Our question is this: which biaxial strain in the (111) plane brings the minimum optical phonon frequency of HgPt3 (Cu3Au type) to 92.0 cm⁻¹, to within 0.4 cm⁻¹? To find out, we run calculations with r2SCAN in VASP. Only the settings -0.8, 0, +0.8 and +1.6 % can be used for the runs, so we have to pick from this list.

The calculation at 0 % comes first and gives 95.5 cm⁻¹.

Since the value is too high and we do not yet know which way to go, we add a run at +0.8 %, which gives 91.9 cm⁻¹.

This falls within the tolerance, so the search is finished.